For NiSi3P4 (I-42m), I determine with PBEsol calculations in VASP the biaxial strain in the (001) plane at which the density comes to 3.181 g/cm³ within 0.005 g/cm³. I could only run calculations at -1, 0, +1 and +2 %, so the answer is restricted to these settings.

A first calculation at -1 % results in 3.245 g/cm³. At this point my result was too high. It is known that stretching a crystal usually lowers its density, so the next setting I chose was 0 %, and it yielded 3.211 g/cm³.

Following a straight line through the last two runs, the target should lie near +0.9 %. The nearest available setting, +1 %, gives 3.179 g/cm³. This matches the target of 3.181 g/cm³ within the tolerance, so I stopped the search after three runs.